**Looking through films that contain oxygen for a set value of ionisation energy**

Runs with PBEsol+D3(BJ) in Quantum ESPRESSO 7.5 are made on 10 films that contain oxygen, one candidate at a time, to find one with an ionisation energy of 5.7 eV to within 0.1 eV. Before these calculations, all structures were relaxed with PBEsol.

The band gap of each candidate is known from earlier calculations:

| candidate | crystal structure | film | band gap (eV) |
|---|---|---|---|
| K2SCl2O5(010) | – | 11 Å, S at the surface | 3.46 |
| GeO2(001) | P4_12_12 | 7.2 Å | 2.01 |
| SiGeO4(001) | P2_1/c | 4.7 Å | 4.28 |
| Cs2O(001) | Pnnm | 10.5 Å | 0.36 |
| KClO3(010) | – | 11 Å, O at the surface | 5.13 |
| ZnCdO2(11-20) | P3m1 | 10.1 Å | 0.65 |
| In2O3(0001) | R-3c | 9.7 Å | 1.43 |
| SnO2(001) | rutile | 8.0 Å | 0.60 |
| K2SeCl2O5(010) | – | 11 Å, Se at the surface | 2.35 |
| InHO2(100) | Pmn2_1 | 9.9 Å | 1.68 |

Previous results suggest that, for films that contain oxygen, the ionisation energy is mostly higher where the band gap is larger. Candidates are picked with this in mind.

1. We begin with KClO3(010). Its ionisation energy is calculated as 6.8 eV.
2. Above target, hence a candidate with a smaller band gap: K2SCl2O5(010), with 3.46 eV, giving 6.3 eV.
3. A straight line through the last two results puts the target at a band gap of about 1.46 eV. Of those left, In2O3(0001) (1.43 eV) is nearest, and it gives 6.5 eV.
4. In2O3(0001) does not follow the rule of thumb: its result is further from the target. Band gap alone is not enough to guide the choice, and we go on. Since that is too high, ZnCdO2(11-20) is run next for its smaller band gap (0.65 eV). It gives 5.8 eV.

This crystal is the one sought, and the search ends.